### C (P6_3/mmc): which thickness of a hydrogen-capped film with (10-10) faces gave the ionisation energy we were after

We used Quantum ESPRESSO 7.5 with PBE to work out which thickness of a hydrogen-capped film with (10-10) faces gave C (P6_3/mmc) an ionisation energy of 3.65 eV, allowing 0.04 eV either way. Only the settings 4.4, 8.7, 13.1 and 17.4 Å are admissible for the calculations.

Our first try was at 13.1 Å, which came out at 2.94 eV. Since the result was too low and one run said nothing about the direction, the next run went at 8.7 Å. It came out at 3.12 eV. That step went the right way but not far enough, so we went further, to 4.4 Å. It gave 3.64 eV. This was close enough to 3.65 eV, so no further runs were needed.